The task is to find which of 9 crystals that contain oxygen has a minimum direct gap of 1.8 eV, to within 0.1 eV. Calculations with LDA in ABINIT give the minimum direct gap of one candidate at a time. All calculations start from structures that HSE06 had already relaxed.

Each candidate's mean atomic mass is known in advance, as the following table shows.

```json
[
  {"candidate": "Ba2Al3InO8 (P3)", "mean atomic mass (u)": 43},
  {"candidate": "SiO2 (C222_1)", "mean atomic mass (u)": 20},
  {"candidate": "Li6PBrO5 (F-43m)", "mean atomic mass (u)": 18},
  {"candidate": "Li6PIO5 (F-43m)", "mean atomic mass (u)": 22},
  {"candidate": "InAsO3 (R3m)", "mean atomic mass (u)": 48},
  {"candidate": "Ta2O5 (C2/m)", "mean atomic mass (u)": 63},
  {"candidate": "GaAsO3 (R3m)", "mean atomic mass (u)": 39},
  {"candidate": "Sr2PbO4 (I4/mmm)", "mean atomic mass (u)": 64},
  {"candidate": "Sr2SiO4 (I4/mmm)", "mean atomic mass (u)": 38}
]
```

Earlier results indicate that, within crystals that contain oxygen, the minimum direct gap is mostly smaller where the mean atomic mass is higher. This trend guides the selection. First in line is Ba2Al3InO8, with a calculated minimum direct gap of 3.0 eV. That is too high, so the next candidate has a higher mean atomic mass: Ta2O5, at 63 u. It gives 3.4 eV. The result for Ta2O5 moves away from the target, against the rule of thumb, so the mean atomic mass is not all that matters. The search goes on. Since the value is too high, the search moves to Sr2PbO4, whose mean atomic mass is higher at 64 u. Its result is 1.8 eV. This matches the target of 1.8 eV, and the search stops after three runs.